**Which pressure gives TaInO2 (R-3m) the desired density**

We ask at which pressure the density of TaInO2 (R-3m) reaches 11.0 g/cm³, within 0.1 g/cm³. PBEsol calculations in VASP answer this. Calculations are available only at 0, 5, 10 and 15 GPa.

Run one uses 0 GPa and gives 9.0 g/cm³. So far the value is too low. The next setting is 10 GPa, chosen because pressure raises the density. It gives 10.6 g/cm³. Still short of the target. A run further on, at 15 GPa, yields 11.0 g/cm³. It matches the target of 11.0 g/cm³ within the tolerance. No further runs are needed.